**Screening crystals of space group P4/mmm that contain oxygen for a chosen density**

The task is to find, among 11 crystals of space group P4/mmm that contain oxygen, a crystal with a density of 4.6 g/cm³, give or take 0.1 g/cm³. We compute the candidates one by one with AM05 in SIESTA. We already have the mean atomic mass for each crystal, listed below.

```
candidate	mean atomic mass (u)
Sr2NbSnO6	48.3
Sr2TaSnO6	57.1
CdCuO2	52.0
Ba2NbFeO6	51.9
SrMnNO2	37.7
LiInO	45.9
Ca2TiSnO6	34.3
ReWO6	58.3
Ba2TiNbO6	51.1
KLaNb2O6	46.0
MgZnO2	30.4
```

Among crystals of space group P4/mmm that contain oxygen, mean atomic mass and density mostly rise together: a higher mean atomic mass tends to mean a higher density. This guides our choice.

For LiInO, the first candidate, the density is 5.6 g/cm³. Too high. Next is Ca2TiSnO6, whose mean atomic mass is lower, at 34.3 u. The result is 4.6 g/cm³. That is the crystal we were after. The search ends.